Determination of the strain along [0001] under uniaxial stress that sets the minimum direct gap of Mg3ZnO4 (R-3m)

For Mg3ZnO4 (R-3m), the strain along [0001] under uniaxial stress is varied until the minimum direct gap equals 3.25 eV within 0.01 eV. Each run uses PBEsol in SIESTA. For this search, runs are limited to -0.5, 0, +0.5 and +1 %.

At 0 %, the first calculation yields 3.28 eV.

The value is too high. With a single run the direction is unknown, so a second run follows at −0.5 %, giving 3.32 eV.

The last two runs define a straight line that meets the target at about +0.37 %. At +0.5 %, the nearest setting available, the result is 3.25 eV.

The result matches 3.25 eV within the tolerance. The search ends here.